For NiRu (P3m1), the question is which biaxial strain in the (0001) plane gives a volume per atom of 12.2 Å³, to within 0.1 Å³. It is answered with PET-OMat-S calculations in UPET. Runs can be performed only at -1.6, -0.8, 0, +0.8 and +1.6 %.

Starting at +1.6 % gives 12.8 Å³. +0.8 % is chosen next because the value is too high and stretching a crystal usually gives it more volume. It gives 12.6 Å³. Drawing a straight line through the last two results gives about -0.80 %, so the next run is at -0.8 %, the nearest setting. It gives 12.4 Å³. A straight line through the last two runs reaches the target at about -2.40 %. The nearest available setting is -1.6 %, which gives 12.2 Å³. That meets the target of 12.2 Å³ within the tolerance, and the search stops after four runs.